## Target volume per atom for GaAs (zinc blende): scan of biaxial strain in the (110) plane

The volume per atom of GaAs (zinc blende) is to reach 23.27 Å³ within 0.06 Å³. The biaxial strain in the (110) plane needed is found by calculations with r2SCAN in GPAW. Only the settings -1.2, 0, +1.2 and +2.4 % are available for runs.

Starting at 0 %, the result is 22.90 Å³.

It is known that stretching a crystal usually gives it more volume. With the value too low, this favours +1.2 %, which gives 23.31 Å³.

That matches 23.27 Å³ within tolerance, and the search stops here, after two runs.

The setting for exactly 23.27 Å³, interpolated between runs, is about +1.08 %.